We seek the strain along [001] under uniaxial stress at which MgGeO3 (Pnma) has a minimum direct gap of 3.10 eV, within 0.02 eV. The answer comes from PBEsol calculations in VASP 6.6.1. We can compute results at -3, -1.5, 0, +1.5 and +3 %, and at no other setting.

At -3 %, the first run yields 3.29 eV. The search started from an extreme setting. That run gave a value that was too high. All remaining settings therefore lie on one side. The next choice was 0 %, which gave 3.11 eV. The run at 0 % gives 3.11 eV, close enough to 3.10 eV. In total, two runs were needed.